### Effective hole mass among crystals that contain copper

Among 8 crystals that contain copper, which one has an effective hole mass of 0.34 mₑ, within 0.07 mₑ? Calculations with PBEsol in Quantum ESPRESSO 7.5 check one candidate at a time.

Earlier calculations give the minimum direct gap of each candidate. The table lists them.

```
candidate         minimum direct gap (eV)
BaCuSeF (P4/nmm)                     1.31
Ta2CuAgO6 (R32)                      0.82
Cu2AgI3 (I-4m2)                      1.02
Cu2AgBr3 (I-4m2)                     0.30
NbCuO3 (R3c)                         0.59
GaCuTe2 (I-42d)                      0.34
Cu2BrCl (Pmc2_1)                     0.52
InCuW2O8 (C2/c)                      0.72
```

We choose by minimum direct gap. For crystals that contain copper, a larger minimum direct gap has mostly gone with a larger effective hole mass.

1. The calculation for BaCuSeF comes first. It gives an effective hole mass of 0.65 mₑ.
2. This is too high, so we need a smaller minimum direct gap. Cu2AgI3 has 1.02 eV. Its result is 0.36 mₑ.

The result meets 0.34 mₑ. This is the crystal we sought, found after two runs.